## The effective electron mass of crystals that contain zirconium and a search for a target value

Among 13 crystals that contain zirconium, I look for one with an effective electron mass of 0.890 mₑ, allowing 0.040 mₑ either way. Each candidate is calculated separately with GLLB-SC in GPAW. The crystal structures used here had already been relaxed with PBE.

Earlier calculations give the minimum direct gap of each candidate, listed in the table below.

| candidate | structure | minimum direct gap (eV) |
|---|---|---|
| Zr2SiGeO8 | I-4 | 7.07 |
| SrZrO3 | I4/mcm | 6.75 |
| BaZr2SnO6 | P4/mmm | 5.25 |
| ZrSi5C6 | P3m1 | 1.56 |
| Zr3Si3N8 | Pm | 3.77 |
| ZrHfO4 | P2_1 | 6.75 |
| Zr2HfGeO8 | P-4m2 | 2.53 |
| ZrSiGeO6 | P2 | 8.25 |
| Li2ZrO3 | C2/c | 7.04 |
| SrZrO3 | Cm | 6.84 |
| SrZrO3 | cubic perovskite | 6.62 |
| ZrHfO4 | P-4m2 | 7.46 |
| ZrSi5N8 | I-4 | 5.34 |

Earlier results for crystals that contain zirconium show that those with a larger minimum direct gap mostly have a larger effective electron mass. I use this to guide my choice.

My first calculation is for ZrHfO4 (P-4m2), and it gives 1.139 mₑ. To bring the value down, I go to a crystal with a smaller minimum direct gap: SrZrO3 (cubic perovskite) (6.62 eV). It gives 0.613 mₑ. If I draw a straight line through the last two results, the target falls at a minimum direct gap of about 7.06 eV. The closest remaining candidate is Zr2SiGeO8, at 7.07 eV, and it yields 1.528 mₑ. The result lies above the target. Next I take SrZrO3 (I4/mcm), with a smaller minimum direct gap of 6.75 eV, and obtain 0.773 mₑ. To bring the value up, I go to a crystal with a larger minimum direct gap: Li2ZrO3 (7.04 eV). It gives 0.886 mₑ. This is the crystal I was looking for, so the search ends here.